Reaching a target volume per atom in Pd2SiGe (Pmc2_1) by varying the strain along [001] under uniaxial stress

Which strain along [001] under uniaxial stress gives Pd2SiGe (Pmc2_1) a volume per atom of 15.092 Å³, within 0.008 Å³? We find out by calculation with PBEsol in VASP 6.6.1. Runs are available only at -2, -1, 0, +1 and +2 %.

First run: at 0 %, the result is 15.192 Å³. At this point the value is too high. A known fact helps here: stretching a crystal usually gives it more volume. It points the search toward -2 %. The value for -2 % is 15.090 Å³. The target was 15.092 Å³. This result lies within the tolerance, so we stop after two runs. An interpolation between runs places exactly 15.092 Å³ at about -1.96 %.